# Finding the crystal among crystals that contain oxygen with the wanted Young's modulus

This search goes through 13 crystals that contain oxygen looking for a Young's modulus of 53.83 GPa, within 7.00 GPa. We run MACE-MPA-0 in MACE on one candidate at a time. Here is the formation energy of every candidate, as found in earlier calculations.

```
candidate     structure  formation energy (eV/atom)
Ba2GaOsO6         Fm-3m                      −2.095
TaPb2BiO6           R-3                      −1.900
Al3InCd2O8           Cm                      −2.228
HfSiN2O              Cc                      −1.894
GaIn2Cu3O6         C2/m                      −1.321
HfTaO4             Cmmm                      −3.192
MgZnH4Se2O10        P-1                      −1.320
LuSc2TaO7        C222_1                      −3.515
BaGe2PbO6        P4/mmm                      −1.825
Sr2CuTeO6         Fm-3m                      −1.937
HfSnO4             Cmmm                      −2.749
SiO2           P4_12_12                      −2.982
Na4PtO4            I4/m                      −1.300
```

In earlier results for crystals that contain oxygen, those with a higher formation energy have tended to show a lower Young's modulus, and we use that to choose the next candidate.

Starting with BaGe2PbO6, we get a Young's modulus of 226.31 GPa. Too high. Going to a higher formation energy, we tried Na4PtO4 (−1.300 eV/atom) and got 44.79 GPa. Going by a linear estimate from the last two results, the target lies at a formation energy of about −1.326 eV/atom. The best match left is GaIn2Cu3O6 at −1.321 eV/atom, giving 110.79 GPa. The result is above the target, so the next pick has a higher formation energy. That is MgZnH4Se2O10, with −1.320 eV/atom, and it gives 62.03 GPa. The search ends here without a match. Going by the results so far and the rule that guided the search, the crystal we want should have a formation energy between −1.320 eV/atom and −1.300 eV/atom, but none of the untried candidates falls in that range. The closest result came from MgZnH4Se2O10, at 62.03 GPa.